# Tuning the band gap of AlN (wurtzite) by thickness of a film with (10-10) faces

This search varies the thickness of a film with (10-10) faces for AlN (wurtzite). The target is a band gap of 2.86 eV, give or take 0.01 eV. The calculations use PBE in PySCF 2.15.1. Structure relaxation was done separately, with PBEsol. The runs are limited to 8.1, 10.8, 13.5 and 16.2 Å.

We start at 10.8 Å. The result is 2.77 eV.

The value is below the target. The direction is not yet known, so a second run follows at 8.1 Å. It gives 2.68 eV.

That step was in the wrong direction. A run on the other side, at 13.5 Å, gives 2.83 eV.

Not far enough yet. Continuing in the same direction to 16.2 Å gives 2.86 eV.

This is within the tolerance of the target, 2.86 eV. The search ends here, after four runs.